On the share of Sn replaced by Hf required for a given maximum zone-centre vibration frequency in SnO2 (rutile)

The question addressed here is what share of Sn replaced by Hf gives SnO2 (rutile) a maximum zone-centre vibration frequency of 750.5 cm⁻¹, allowing a deviation of 2.0 cm⁻¹. It is answered by calculations with PET-OMAD-S in UPET 0.3.1. The setting may take the values 0, 25, 50, 75 and 100 % and no others.

The search begins at 50 %, where the result is 761.2 cm⁻¹. As the value exceeds the target and the direction is not yet known, the next run is placed at 100 %. It gives 772.6 cm⁻¹. A linear estimate from the last two results places the target near 3 %, so the next run is made at 0 %, yielding 723.9 cm⁻¹. The results at 0 % and 50 % lie on either side of the target. A calculation at the intermediate setting 25 % yields 750.2 cm⁻¹. The tolerance is satisfied with this run, which concludes the search after four runs. If the results are interpolated, the exact value of 750.5 cm⁻¹ is expected at about 25.7 %.